### Pressure required for a target band gap in ZrO2 (fluorite)

The pressure at which the band gap of ZrO2 (fluorite) reaches 3.907 eV, within 0.005 eV, is sought by calculations with r2SCAN+rVV10 in VASP 6.6.1. Only the settings 0, 3, 6 and 9 GPa are available for runs.

The search is started at 0 GPa, where 3.875 eV is obtained.
The first run was made at one end of the available settings, and its value was too low. Only settings on one side remain, so 3 GPa was run next. It gave 3.909 eV.
This is within the tolerance, and the search ends after two runs.